The question was at which strain along [001] under uniaxial stress the uniaxial stress of GeSe2 (I-42d) reached 0.102 GPa, within 0.010 GPa. It was answered with PBEsol calculations in the unnamed plane-wave code. Runs were available for -1, -0.5, +0.5 and +1 %, and only for these.

The run at -1 % came first and yielded -0.103 GPa. +0.5 % was run next and gave 0.050 GPa. It lay on the side indicated by physics, since more stretching needs more tensile stress and the value so far had been too low. The straight line through the last two points crossed the target at about +1.01 %. At +1 %, the nearest setting, the result was 0.099 GPa. With this the target of 0.102 GPa was met within the tolerance, and the search stopped.